ScTa2AlO8 (P2): reaching a target minimum direct gap by varying the strain along [001] under uniaxial stress

The minimum direct gap of ScTa2AlO8 (P2) depends on the strain along [001] under uniaxial stress. Which strain along [001] under uniaxial stress gives 3.73 eV, within 0.01 eV? PBE calculations in GPAW 26.7.0 are used to find out. Structures were relaxed with PBEsol before these calculations. Runs are available only at 0, +1, +2 and +3 %.

Run 1 at +3 % gives 3.66 eV. The first run sat at an extreme setting and came out too low. That leaves settings on one side only. +1 % is next. It gives 3.79 eV.

A straight line through the last two runs reaches the target at about +1.9 %. The nearest setting available is +2 %. It gives 3.72 eV. This is within the tolerance. The search ends.